### Target volume per atom among crystals of space group I-42m

The question is which of 11 crystals of space group I-42m has a volume per atom of 27.5 Å³, within 0.5 Å³. The volume per atom is calculated for one candidate at a time with HSE06 in VASP 6.6.1. For each candidate, the mean atomic mass is known beforehand. These values are listed here.

| candidate | mean atomic mass (u) |
|---|---|
| In4GeBi2Te | 135 |
| Cu2HgSiS4 | 61 |
| Mg2InAgSe4 | 73 |
| CdCu2SnS4 | 61 |
| Mg2InCuS4 | 44 |
| GaAgHg2Se4 | 112 |
| Cu2AgPSe4 | 73 |
| AlAgHg2Te4 | 131 |
| Ga2CdGeAs4 | 78 |
| Mg2GaAgS4 | 44 |
| Zr3TiO8 | 37 |

Earlier results for crystals of space group I-42m show that those with a higher mean atomic mass mostly have a larger volume per atom. This was used to guide the choice of candidates. A first calculation for Ga2CdGeAs4 yields 24.1 Å³. The result is below the target. GaAgHg2Se4, whose mean atomic mass is higher (112 u), is calculated next, and 27.3 Å³ is obtained. The target of 27.5 Å³ is met within the tolerance, so this crystal is the one that was looked for.